### Search for a target mean nearest-neighbour distance among crystals of space group P4/nmm that contain fluorine

Calculations with r2SCAN+D3(BJ) in VASP, made for one candidate at a time, are used to identify which of 9 crystals of space group P4/nmm that contain fluorine has a mean nearest-neighbour distance of 2.275 Å, within 0.010 Å. Each candidate's mean atomic mass, known beforehand, is given in the following table.

```
candidate  mean atomic mass (u)
CaPbF4                    53.88
SrPbF4                    61.80
BaCuTeF                   86.87
BaSnF4                    55.34
SrBiS2F                   75.94
BaPbF4                    70.09
BaCuSF                    62.98
BaCuSeF                   74.71
SrSbSe2F                  77.26
```

Previous results show a trend within crystals of space group P4/nmm that contain fluorine: a higher mean atomic mass mostly goes with a larger mean nearest-neighbour distance. The search uses this to choose. Calculation begins with SrPbF4, which gives 2.324 Å. The value is above the target. Moving to a lower mean atomic mass, the search turns to BaSnF4 (55.34 u), which gives 2.320 Å. This is too high, so a crystal with a lower mean atomic mass comes next: CaPbF4, whose mean atomic mass is 53.88 u. It gives 2.277 Å. The result matches the target of 2.275 Å within the tolerance, so this is the crystal that was looked for.